Finding the right share of Ag replaced by Na for a chosen lattice parameter a in TaAg2SbO6 (R-3)

At which share of Ag replaced by Na does the lattice parameter a of TaAg2SbO6 (R-3) reach 5.5466 Å, within 0.0010 Å? Calculations with PBE in VASP can answer this. Runs were possible at a fixed set of settings only. These were 0, 25, 50, 75 and 100 %.

A first calculation at 100 % gives 5.5284 Å.

With 50 %, the value is 5.5464 Å. This setting comes next because the first run, at one end of the range, gave a value that was too low. Only one side was left to try.

That is within the tolerance, and the search ends.